## Search over biaxial strain in the (0001) plane for a target mean nearest-neighbour distance in InAs (wurtzite)

The biaxial strain in the (0001) plane is sought at which InAs (wurtzite) has a mean nearest-neighbour distance of 2.6279 Å (tolerance 0.0020 Å). Runs are done with GFN1-xTB in tblite. Only -3, -2, -1 and 0 % are available as settings for the runs.

A first run at 0 % gives a value of 2.6328 Å. Status: the value is too high. It is known that stretching a crystal usually moves its atoms apart. Setting -2 % lies on the side this indicates, and its result is 2.6098 Å. Since the target falls between the values at -2 % and 0 %, -1 % is run next. Result: 2.6208 Å. No available setting meets the target. Settings -1 % and 0 % are adjacent and bracket 2.6279 Å, yet both miss it by more than the tolerance. Closest result: 0 %, with 2.6328 Å. A straight line between the two results crosses the target near -0.4 %.